### Target volume per atom of BN (P-6m2): scan in share of B replaced by Ga

This section finds the share of B replaced by Ga giving BN (P-6m2) a volume per atom of 12.28 Å³, within 0.20 Å³, using rev-vdW-DF2 calculations in VASP 6.6.1. The data set contains runs at 0, 33.3, 66.7, 83.3 and 100 % and at no other settings.

Run 1: 100 %, result 13.64 Å³.

Result of the first run, at an extreme setting: too high. Settings on one side are therefore excluded, and 66.7 % is run next. It gives 11.90 Å³.

The results at 66.7 % and 100 % enclose the target. A run at 83.3 %, between the two, gives 12.83 Å³.

The search ends without a match. The target 12.28 Å³ lies between the results for the adjacent settings 66.7 % and 83.3 %, and both are outside the tolerance. 66.7 % comes closest (11.90 Å³). A straight line between the two results gives about 73 %.